A crystal with a given work function among films that contain sulfur

The task is to find, among 15 films that contain sulfur, a crystal whose work function is 4.72 eV within 0.09 eV. Each candidate is calculated in turn with PBEsol, using GPAW. Previous calculations supply the mean nearest-neighbour distance for all candidates. They are collected in the following table.

| candidate | crystal structure | film | mean nearest-neighbour distance (Å) |
|---|---|---|---|
| Mg2BeHgS4(110) | – | 11 Å, Be at the surface | 2.427 |
| Pt3Se4S2(010) | C2/m | 16.7 Å | 2.409 |
| KPtS6I(11-20) | P312 | 9.2 Å | 2.360 |
| SnS(110) | rock salt | 10.1 Å | 2.737 |
| Ga3SbS4(100) | I4/mmm | 13.5 Å | 2.580 |
| ScS(001) | – | 8 Å, Sc at the surface | 2.491 |
| ReTeS(001) | F-43m | 15.1 Å | 2.461 |
| MgHgS2(110) | – | 11 Å, Hg at the surface | 2.614 |
| YS(001) | rock salt | 16.4 Å | 2.666 |
| BaTaS3(10-10) | P6_3/mmc | 5.9 Å | 2.602 |
| LiNbS2(10-10) | P6_3/mmc | 8.7 Å | 2.450 |
| InS(010) | Pnnm | 21.3 Å | 2.541 |
| V2SeS(11-20) | – | 7 Å, S at the surface | 2.383 |
| CuAsS(010) | Pnma | 7.5 Å | 2.237 |
| ReMoTe2S2(110) | Imm2 | 5.0 Å | 2.450 |

For films that contain sulfur, earlier results link mean nearest-neighbour distance and work function: where the mean nearest-neighbour distance is larger, the work function is mostly smaller. This trend guides the choice. The first candidate is Pt3Se4S2(010), with a work function of 5.19 eV. The value exceeds the target. A crystal with a larger mean nearest-neighbour distance is next, ScS(001) with 2.491 Å, and it gives 2.87 eV. The linear estimate from the last two results places the target near a mean nearest-neighbour distance of 2.426 Å. The closest candidate left is Mg2BeHgS4(110) (2.427 Å), which yields 5.15 eV. This is too high, so the next candidate has a larger mean nearest-neighbour distance: ReTeS(001), at 2.461 Å. It gives 4.77 eV. With 4.77 eV, ReTeS(001) meets the target after four runs.